The biaxial strain in the (100) plane at which Cu2HgI4 (I-42m) reaches a target in-plane stress

The question here is which biaxial strain in the (100) plane sets the in-plane stress of Cu2HgI4 (I-42m) to −0.36 GPa, within 0.07 GPa, and we answer it with GFN1-xTB calculations in tblite 0.8.0. Calculations are possible at -2.4, -1.2, +1.2 and +2.4 % and at no intermediate or further settings.

At +1.2 %, the first run yields 0.34 GPa. The value so far is too high. Since more stretching needs more tensile stress, the next run moves to −2.4 %, which gives −0.79 GPa. The last two runs, joined by a straight line, point to about −1.0 %. At −1.2 %, the nearest available setting, the result is −0.37 GPa. With this value inside the tolerance, no further run is needed.